The task is to find, among 11 crystals that contain selenium, one with a minimum direct gap of 1.9 eV, within 0.1 eV. Candidates are calculated one after another with GFN1-xTB in tblite. Earlier calculations provide the mean nearest-neighbour distance of all candidates, listed here.

| candidate | mean nearest-neighbour distance (Å) |
|---|---|
| W3MoSe4S4 (Pmm2) | 2.4709 |
| Mo4Se5S3 (Cm) | 2.5101 |
| W4SeS7 (Pm) | 2.4239 |
| W4Se5S3 (Pm) | 2.4611 |
| ZrSe2 (P4_2/nmc) | 2.6417 |
| W3MoSe5S3 (Cm) | 2.4653 |
| W2SeS3 (Pmm2) | 2.4336 |
| WMoSe4 (C2/m) | 2.5345 |
| W2Mo2Se3S5 (P3m1) | 2.4717 |
| ZrSe2 (I4_1/amd) | 2.6210 |
| W3MoSe8 (Pmm2) | 2.5261 |

The choice is guided by earlier results for crystals that contain selenium, in which a larger mean nearest-neighbour distance mostly goes with a smaller minimum direct gap. The search begins with W2SeS3, for which the minimum direct gap is 1.7 eV. The value is too low. W4SeS7, whose mean nearest-neighbour distance is smaller at 2.4239 Å, comes next and gives 1.9 eV. That is within the tolerance, so the search ends with this crystal.